Our goal was a volume per atom of 11.69 Å³, within 0.02 Å³, for HfN (rock salt). The question was which biaxial strain in the (001) plane gave this, and we found out by calculation with PBE in CP2K 2026.2. We restricted ourselves to 0, +0.75, +1.5 and +2.25 %, because no calculations could be carried out at any other setting.

At +1.5 %, the first calculation gave 11.84 Å³. At this point the value was too high. We knew that stretching a crystal usually gives it more volume, so we chose 0 % as the next setting, on the side that this pointed to. It gave 11.56 Å³. A straight line through the last two runs reached the target at about +0.70 %. The nearest setting available was +0.75 %, which gave 11.70 Å³. That was close enough, and the search ended here.

The runs described so far are gathered in the following table, in the order in which they were done.

```
strain (%)  volume per atom (Å³)
1.5                        11.84
0                          11.56
0.75                       11.70
```